Using VASP with PBEsol, the surface energy was computed candidate by candidate to find which of 11 films with (10-10) faces comes to 2.66 J/m² within 0.09 J/m².

From earlier calculations, the mean nearest-neighbour distance is already known for every candidate. These values are collected below.

```
candidate          crystal structure    film  mean nearest-neighbour distance (Å)
AlP(10-10)                  wurtzite  10.0 Å                               2.3230
MgTe(10-10)                 wurtzite  15.8 Å                               2.7510
ZrHfN2(10-10)                   R-3m   3.7 Å                               2.1272
Y(10-10)                         hcp   9.3 Å                               3.4128
ZrTi2(10-10)                  P6/mmm   8.1 Å                               2.7067
Sc2AlGa3N6(10-10)               P31m   4.9 Å                               1.9068
CoRh(10-10)                     R-3m   5.3 Å                               2.4589
Sn3Te2Se(10-10)                P-3m1   3.8 Å                               2.8493
CsCdBr3(10-10)              P6_3/mmc  19.8 Å                               2.9547
HfMoP(10-10)                   P-62m   5.9 Å                               2.5330
MgScPtSi(10-10)               P6_3mc   7.5 Å                               2.5680
```

The choice of candidates was guided by earlier results for films with (10-10) faces, in which those with a larger mean nearest-neighbour distance mostly show a lower surface energy. The search opens with HfMoP(10-10), whose surface energy comes out at 2.51 J/m². Since the value falls short, a candidate with a smaller mean nearest-neighbour distance comes next. That is CoRh(10-10) (2.4589 Å), which gives 2.63 J/m². The search thus ends with this crystal, which meets the target within the tolerance.